The aim of this search is to find the thickness of a film with (11-20) faces at which the mean nearest-neighbour distance of CuAg (R-3m) reaches 2.5517 Å, within 0.0020 Å. Each run is a PBEsol calculation in VASP. Only the settings 5.5, 6.9, 8.3 and 9.6 Å can be computed.

Starting at 6.9 Å, the calculation returns 2.5759 Å. The value is too high. Since one run alone does not tell which direction lowers it, a second run follows at 8.3 Å, giving 2.5767 Å.

The last step went the wrong way, so the next run is at 5.5 Å, on the other side. It gives 2.5513 Å. This value matches 2.5517 Å within the tolerance, which ends the search.